Screening crystals that contain magnesium for a target minimum direct gap

Calculations with mBJ in VASP are used to identify which of 11 crystals that contain magnesium has a minimum direct gap of 3.203 eV, within 0.090 eV. The candidates are treated one at a time. All values refer to crystal structures that had been relaxed with PBE in an earlier step. The following table gives the mean atomic mass of every candidate, which is known in advance.

```json
[
  {"candidate": "Mg4SiGe3N8 (P1)", "mean atomic mass (u)": 28.45},
  {"candidate": "MgZnO2 (C2/m)", "mean atomic mass (u)": 30.42},
  {"candidate": "LaMgScO4 (I4mm)", "mean atomic mass (u)": 38.88},
  {"candidate": "MgSiO3 (R-3)", "mean atomic mass (u)": 20.08},
  {"candidate": "Mg2SiGeO6 (Cm)", "mean atomic mass (u)": 24.53},
  {"candidate": "Mg4Zr2SiSnN8 (P1)", "mean atomic mass (u)": 33.66},
  {"candidate": "Mg2Zn3O5 (Imm2)", "mean atomic mass (u)": 32.47},
  {"candidate": "MgAl4SnO8 (F-43m)", "mean atomic mass (u)": 27.07},
  {"candidate": "MgZnSe2 (P3m1)", "mean atomic mass (u)": 61.91},
  {"candidate": "MgCd3Te4 (P3m1)", "mean atomic mass (u)": 108.99},
  {"candidate": "MgZn7O8 (P3m1)", "mean atomic mass (u)": 38.12}
]
```

Within crystals that contain magnesium, earlier results show a smaller minimum direct gap mostly accompanying a higher mean atomic mass, which guides the selection.

The first candidate is Mg2SiGeO6, whose minimum direct gap comes out as 4.944 eV. With the value too high, MgZnSe2 (P3m1) is chosen next for its higher mean atomic mass of 61.91 u. Its result is 2.991 eV. As the value falls short of the target, the next candidate is chosen with a lower mean atomic mass. This is LaMgScO4 (38.88 u), which yields 4.100 eV. After three runs, no crystal satisfying the criterion has been found. The results obtained and the rule that directed the search indicate a mean atomic mass in the range from 38.88 u to 61.91 u for the wanted crystal. No candidate that has not yet been tried lies in this range. The nearest value recorded is 2.991 eV, for MgZnSe2 (P3m1).